There are 8 crystals of space group R-3m that contain sulfur to choose from, and the goal is a density of 5.901 g/cm³ within 0.100 g/cm³. Candidates are calculated in turn with PBE in VASP.

Every candidate has a known mean atomic mass, shown in the following table.

```json
[
  {"candidate": "NaNdS2", "mean atomic mass (u)": 58},
  {"candidate": "AuSbS2", "mean atomic mass (u)": 96},
  {"candidate": "HgSn3S4", "mean atomic mass (u)": 86},
  {"candidate": "CdPbS2", "mean atomic mass (u)": 96},
  {"candidate": "CuSbS2", "mean atomic mass (u)": 62},
  {"candidate": "GeBi2Te2S2", "mean atomic mass (u)": 116},
  {"candidate": "Mg6CdS7", "mean atomic mass (u)": 34},
  {"candidate": "AgSbS2", "mean atomic mass (u)": 73}
]
```

Among crystals of space group R-3m that contain sulfur, a higher mean atomic mass has mostly gone with a higher density in earlier results, so the next candidate is chosen accordingly.

1. For Mg6CdS7, the first candidate, the result is 3.135 g/cm³.
2. Too low. The next candidate is HgSn3S4, whose mean atomic mass is higher at 86 u, and it gives 5.890 g/cm³.

That result is within the tolerance of the target, so this is the crystal the search was after.